## Biaxial strain in the (0001) plane needed to reach a target volume per atom in SiO2 (P3_221)

The task is to find the biaxial strain in the (0001) plane at which SiO2 (P3_221) has a volume per atom of 12.56 Å³, to within 0.05 Å³. The calculations use non-SCC DFTB in DFTB+. For this question, results exist at -2, -1, 0, +1 and +2 % only.

At 0 %, the starting point, the result is 12.30 Å³.
Because stretching a crystal usually gives it more volume, a result that is too low tells us which side to search on. The next run uses +1 % and gives 12.54 Å³.
This is within the tolerance, so the search ends here.